The strain along [11-20] under uniaxial stress is varied until the band gap of Si3N4 (P6_3/m) equals 5.66 eV to within 0.01 eV. Each run is a calculation with HSE06 in VASP. All calculations were performed on structures that had been relaxed beforehand with r2SCAN. Runs can be carried out at -2.25, -1.5, -0.75 and 0 % only.

At 0 %, the starting point, the calculation returns 5.79 eV. With the first run placed at the limit of the range and its value above the target, the choice of direction is fixed. The workflow proceeds to -0.75 %, for which the result is 5.75 eV.

A straight line through the last two runs reaches the target at about -2.44 %. The nearest available setting is -2.25 %, which gives 5.66 eV. This result is within the tolerance, and the search ends after three runs.